Calculations with PET-OMat-S in UPET, performed for one candidate at a time, were used to find which of 10 crystals of space group Cc has a maximum zone-centre phonon frequency without LO shift of 762.57 cm⁻¹, within 20.00 cm⁻¹. As a starting point, the following table gives the volume per atom of each candidate from earlier calculations.

```
candidate  volume per atom (Å³)
Si3GeC2                   13.43
Hf3RuN2                   14.20
Al2S3                     22.50
MgMnZnN3                  11.76
ZnSiAsP                   20.70
Hf3TiN2                   14.79
WSnO5                     12.64
BeCd2Se3                  24.90
InCuSeS                   23.46
Hf2SiN4                   11.84
```

Earlier results for crystals of space group Cc show that those with a larger volume per atom mostly have a lower maximum zone-centre phonon frequency without LO shift, and this trend guided the choice of candidates.

For ZnSiAsP, the first candidate, the calculated maximum zone-centre phonon frequency without LO shift is 460.95 cm⁻¹. Being too low, the value calls for a smaller volume per atom. For Si3GeC2, with 13.43 Å³, the result is 746.25 cm⁻¹. The search among crystals stopped here, with the sought crystal identified after two runs.